Using LDA in GPAW, we search for the number of layers at which ZrSe2 (CdI2 type) has an electron affinity of 5.550 eV, to within 0.007 eV. The calculations start from structures previously relaxed with PBE+D3(BJ). Calculations are available only at 1, 2, 3 and 4 layers.

At 1 layer, the first calculation yields 5.435 eV. Because the first run, at the end of the range, produced a value below the target, the search continued on the only side left. The run at 2 layers gave 5.514 eV. The direction was correct but the step too small. The run at 3 layers, beyond the last one, yields 5.554 eV. This result lies within the tolerance, which ends the search after three runs.